Our task is to find, among 14 crystals that contain tantalum, a crystal with a density of states near the Fermi level of 0.806 states/eV per atom, within 0.030 states/eV per atom. Each candidate is calculated in turn with PBEsol, using SIESTA 5.4.2.

Earlier calculations provide the volume per atom for each of the candidates, and we collect these values in the table that follows.

\begin{tabular}{lrr}
\hline
candidate & structure & volume per atom (Å³) \\
\hline
Ta2V3CN4 & Cm & 9.52 \\
TaNbRu2 & Pmmm & 15.56 \\
TaC & R-3m & 13.39 \\
HfTa2VSi4 & Pmm2 & 15.45 \\
TaV3Si3Ge & Pmm2 & 13.76 \\
TiTaSiGe & Pm & 15.42 \\
TiTa & P4/nmm & 17.17 \\
TaPbTe3 & P6\_3/mmc & 29.43 \\
TaNi2Pb & Heusler & 14.82 \\
Ta2CrC3 & P-3m1 & 10.20 \\
TaWC & P3m1 & 12.96 \\
TaCr & Cmmm & 14.55 \\
TaWN2 & Pmm2 & 10.38 \\
TaSiGe2 & P-4m2 & 23.27 \\
\hline
\end{tabular}

Within crystals that contain tantalum, earlier results show that a higher density of states near the Fermi level is mostly found together with a larger volume per atom, and we let this guide the choice.

We start with TaNbRu2, whose density of states near the Fermi level comes out as 1.073 states/eV per atom. Since the result is too high, TaWC comes next. Its volume per atom of 12.96 Å³ is smaller. The calculation gives 0.326 states/eV per atom. If we draw a straight line through the last two results, the target falls at a volume per atom of roughly 14.63 Å³. The closest remaining candidate is TaCr, at 14.55 Å³, which yields 0.821 states/eV per atom. That falls within the tolerance, so the search ends here with this crystal after three runs.